For Ni (fcc), the shortest interatomic distance is to be brought to 2.443 Å, within 0.006 Å, by choice of biaxial strain in the plane normal to [110]. Each run is a calculation with PBE in the unnamed plane-wave code. The set of settings for which results can be obtained is limited to -4.6, -4.53, -1.9 and 0 %.

The first run, at −4.53 %, gives 2.377 Å.

The current result is too low. It is known that stretching a crystal usually moves its atoms apart. The search therefore moves to −1.9 %, which yields 2.442 Å. This meets the target 2.443 Å within the tolerance. The search ends, having taken two runs.